Finding the strain along [001] under uniaxial stress that gives NdS (rock salt) a chosen density

Here the task is to find the strain along [001] under uniaxial stress that brings the density of NdS (rock salt) to 6.074 g/cm³, with a tolerance of 0.008 g/cm³. The runs are done with CHGNet 0.3.0 in the chgnet package. Runs are possible at -2.4, -1.2, 0, +1.2 and +2.4 %, and at no other settings.

My first calculation is at 0 %. It gives 6.154 g/cm³. The current result is too high. I use the fact that stretching a crystal usually lowers its density, so +1.2 % is the natural next step. It gives 6.113 g/cm³. Drawing a straight line through the last two results, I expect the target near +2.3 %. I take the closest available setting, +2.4 %, and get 6.073 g/cm³. This is close enough to the target of 6.074 g/cm³, and the search ends after three runs.